We look for the biaxial strain in the (001) plane at which IrO2 (rutile) has a mean nearest-neighbour distance of 1.966 Å, within 0.001 Å, and run LDA calculations in SIESTA 5.4.2 to find it. Only 0, +0.8, +1.6 and +2.4 % are available as settings for the runs.

We begin with +1.6 %, which gives 1.957 Å. With the value too low, we turn to +2.4 %, because stretching a crystal usually moves its atoms apart. This run gives 1.966 Å. With this result inside the tolerance, the search is complete.